### Searching crystals that contain lanthanum for a given band gap

Which of 9 crystals that contain lanthanum has a band gap of 0.56 eV, within 0.10 eV? I worked through them one at a time with SCAN+rVV10 calculations in VASP 6.6.1.

Here is the formation energy for each candidate, taken from earlier calculations:

```
candidate  structure  formation energy (eV/atom)
LaYGa2O6         R32                       -3.06
Ba2LaSbO6      Fm-3m                       -2.99
LaGaO3          R-3c                       -3.09
LaAlO3          R-3c                       -3.79
LaTaSn2O6      Fm-3m                       -2.25
La2AlInO6        R-3                       -3.30
LaVO4       I4_1/amd                       -3.39
LaInO3          R-3c                       -2.87
LaN         P6_3/mmc                       -1.60
```

For crystals that contain lanthanum, earlier results show that those with a higher formation energy mostly have a smaller band gap, so I used that to guide the choice.

1. I started with LaTaSn2O6, which gives 1.50 eV.
2. Since the value is too high, the next choice is LaN, whose formation energy is higher at -1.60 eV/atom. The result is 0.57 eV.

This crystal is the one I was searching for.